Among 10 crystals of space group Imma, the one sought has a formation energy of -3.6204 eV/atom, allowing 0.0800 eV/atom. Its formation energy is obtained candidate by candidate with vdW-DF-cx in SIESTA.

The mean atomic mass of each candidate is already known:

```
candidate  mean atomic mass (u)
CrFe2O4                      33
ZnAlGaO4                     32
K2Li2SeS                     34
BaZrO3                       55
LaGaO3                       51
LaYI2O2                      86
MgAlGaO4                     26
CrWO6                        41
WMoO6                        47
SrZrO3                       45
```

Earlier results for crystals of space group Imma show that those with a higher mean atomic mass mostly have a lower formation energy. This guides the choice among the candidates. The search opens with LaGaO3, whose formation energy comes out as -2.9307 eV/atom. Since the result exceeds the target, BaZrO3 follows, its mean atomic mass being higher at 55 u. The result is -3.6081 eV/atom. BaZrO3 meets the target with -3.6081 eV/atom, after two runs.